The aim is to find which of 8 crystals that contain phosphorus has a Debye temperature of 507.73 K, within 10.00 K. The Debye temperature is calculated for one candidate at a time with PET-OMat-S in UPET.

Values of volume per atom from earlier calculations are collected for all candidates in the following table.

\begin{tabular}{lr}
\hline
candidate & volume per atom (Å³) \\
\hline
Al8As5P3 (Pm) & 22.5 \\
Ta3Nb5P8 (P3m1) & 16.1 \\
In4SbAsP2 (C2) & 29.6 \\
AlGa2As2P (Imm2) & 22.7 \\
KPbP (Imma) & 28.9 \\
B4P3N (P-43m) & 10.2 \\
In2AsP (R-3m) & 22.5 \\
AlGaIn4As3P3 (Cm) & 26.0 \\
\hline
\end{tabular}

Among crystals that contain phosphorus, a larger volume per atom has mostly come with a lower Debye temperature in earlier results. The search used this to decide which candidate to try.

In4SbAsP2 is calculated first, with a result of 237.67 K.

Too low, so a crystal with a smaller volume per atom is tried: AlGa2As2P, at 22.7 Å³, which gives 364.19 K.

A linear estimate from the last two results points to a volume per atom of about 14.9 Å³. The closest remaining candidate is Ta3Nb5P8, with 16.1 Å³, which gives 502.59 K.

The search stopped here, since this crystal gives the required value within the tolerance.